For WO3 (ReO3 type), we search for the strain along [110] under uniaxial stress that gives a maximum zone-centre phonon frequency without LO shift of 574 cm⁻¹ within 4 cm⁻¹. The runs use PBE in CP2K 2026.2. Calculations are available only at -3, -2, -1 and 0 %.

We start at 0 %. This gives 566 cm⁻¹.

The search began at an end of the available settings. That result falls short of the target. The next candidate is -1 %, on the only side left. It yields 584 cm⁻¹. Between the neighbouring settings -1 % and 0 %, the result passes through the target of 574 cm⁻¹. Neither setting is within the tolerance. The nearest result is 566 cm⁻¹ at 0 %. By linear interpolation, the target would be reached at about -0.4 %.